The goal is the biaxial strain in the (001) plane that brings the maximum atomic spin moment of In2CoNi (P4/mmm) to 0.54 μB, within 0.02 μB. We calculate with PBEsol in FLEUR MaX-R8.1. The data set contains runs at -2.4, -1.6, -0.8 and 0 % only.

The search begins at 0 %, which gives 0.71 μB. A value that is too high at the outermost setting leaves only one direction open. The search therefore tries −0.8 % next and obtains 0.67 μB. We keep the direction and extend the step to −1.6 %, which returns 0.59 μB. The last two runs, joined by a straight line, point to about −2.10 %. The closest available setting, −2.4 %, gives 0.51 μB. The search ends without a match. The target of 0.54 μB lies between the results for the neighbouring settings −2.4 % and −1.6 %, yet both miss the tolerance. Of the two, −2.4 % comes closest with 0.51 μB. Linear interpolation puts the target at roughly −2.10 %.

The table below lists every run described above, in the order we made them.

```
strain (%)  max. spin moment of an atom (μB)
0                                       0.71
−0.8                                    0.67
−1.6                                    0.59
−2.4                                    0.51
```